Among 16 crystals of three elements, a crystal with a net spin moment per atom of 1.021 μB ± 0.060 μB is sought. Candidates are calculated one by one with PW91 in GPAW 26.7.0. The crystal structures were relaxed beforehand with PBEsol. Values of the density of states near the Fermi level from earlier calculations are given for each candidate in the table below.

```json
[
  {"candidate": "MnFePd (P3m1)", "DOS within 0.2 eV of the Fermi level (states/eV per atom)": 0.9},
  {"candidate": "Al3CoCu2 (P4/mmm)", "DOS within 0.2 eV of the Fermi level (states/eV per atom)": 0.3},
  {"candidate": "MnCrO4 (Cmmm)", "DOS within 0.2 eV of the Fermi level (states/eV per atom)": 0.3},
  {"candidate": "Co6PdPt (P4/mmm)", "DOS within 0.2 eV of the Fermi level (states/eV per atom)": 1.1},
  {"candidate": "YMnAl (P4/nmm)", "DOS within 0.2 eV of the Fermi level (states/eV per atom)": 0.9},
  {"candidate": "MnNi2Sn (Heusler)", "DOS within 0.2 eV of the Fermi level (states/eV per atom)": 0.7},
  {"candidate": "Mn2Co3Au3 (P-4m2)", "DOS within 0.2 eV of the Fermi level (states/eV per atom)": 0.8},
  {"candidate": "FeCoB (Fmmm)", "DOS within 0.2 eV of the Fermi level (states/eV per atom)": 0.8},
  {"candidate": "Co3Ru2Mo (P3m1)", "DOS within 0.2 eV of the Fermi level (states/eV per atom)": 1.2},
  {"candidate": "NbCrO4 (Cmmm)", "DOS within 0.2 eV of the Fermi level (states/eV per atom)": 0.2},
  {"candidate": "Co6NiPt (P4/mmm)", "DOS within 0.2 eV of the Fermi level (states/eV per atom)": 1.1},
  {"candidate": "Cs2CuF6 (Fm-3m)", "DOS within 0.2 eV of the Fermi level (states/eV per atom)": 0.6},
  {"candidate": "NbZn2Fe (P4/mmm)", "DOS within 0.2 eV of the Fermi level (states/eV per atom)": 0.5},
  {"candidate": "Fe3NiO6 (R3)", "DOS within 0.2 eV of the Fermi level (states/eV per atom)": 0.9},
  {"candidate": "Mn2AlB2 (Cmmm)", "DOS within 0.2 eV of the Fermi level (states/eV per atom)": 0.6},
  {"candidate": "LiVTe2 (R-3m)", "DOS within 0.2 eV of the Fermi level (states/eV per atom)": 0.9}
]
```

Trend for crystals of three elements from earlier results: higher density of states near the Fermi level, mostly larger net spin moment per atom. The search follows this trend. Co6NiPt is taken first. Result: 1.368 μB. This is too high, so a crystal with a lower density of states near the Fermi level is next: MnFePd, with a density of states near the Fermi level of 0.9 states/eV per atom. It gives 2.144 μB. With MnFePd, the result moved away from the target instead of toward it. The density of states near the Fermi level alone does not decide, and the search is continued. Since the result exceeds the target, the search turns to Al3CoCu2, whose density of states near the Fermi level is lower, at 0.3 states/eV per atom. Its result is 0.082 μB. Since the result falls short of the target, the search turns to Mn2Co3Au3, whose density of states near the Fermi level is higher, at 0.8 states/eV per atom. Its result is 1.486 μB. Above target, so the next choice is Mn2AlB2, with a lower density of states near the Fermi level of 0.6 states/eV per atom. It yields 0.079 μB. Linear estimate from the last two points: target at a density of states near the Fermi level of about 0.7 states/eV per atom. Closest remaining candidate: MnNi2Sn, at 0.7 states/eV per atom. Result: 0.989 μB. This is within the tolerance of the target, so this crystal is the one sought.